Determination of the biaxial strain in the (100) plane at which La2LuYO6 (Pm) attains a target band gap

Calculations with PBE in the unnamed code were used to find the biaxial strain in the (100) plane that brings the band gap of La2LuYO6 (Pm) to 3.94 eV within 0.01 eV. Calculations are available only at -1.6, -0.8, 0, +0.8 and +1.6 %.

A first run was made at 0 %. It gives 3.98 eV. Since the result exceeds the target and one run does not indicate the direction, a second calculation was made at +1.6 %. It yields 3.90 eV. The last two results, connected by a straight line, meet the target at about +0.80 %. At +0.8 %, the closest available setting, the result is 3.94 eV. The deviation from the target of 3.94 eV is within the tolerance, and the search ends after three runs.

Table of all runs, in order of execution:

| strain (%) | band gap (eV) |
|---|---|
| 0 | 3.98 |
| 1.6 | 3.90 |
| 0.8 | 3.94 |